This search varies the strain along [001] under uniaxial stress for Ga2SbAs (P-4m2). The target is a volume per atom of 27.34 Å³, give or take 0.04 Å³. The calculations use PBE in GPAW 26.7.0. The runs are limited to 0, +1.5, +3 and +4.5 %.

The first run, at 0 %, gives 26.93 Å³. The current value is too low. The next setting follows from physics, because stretching a crystal usually gives it more volume. We choose +1.5 %. It yields 27.09 Å³. A linear estimate from the last two runs points to about +3.8 %. We run at +4.5 %, the closest setting available. The result is 27.44 Å³. A straight line through the two latest points suggests +3.6 %. Running at +3 %, as close as the settings allow, gives 27.26 Å³. Between +3 % and +4.5 % the result passes the target of 27.34 Å³. Still, neither setting comes within the tolerance. We report +3 %, with 27.26 Å³, as the closest. The target would be reached at about +3.7 % on a straight line between them.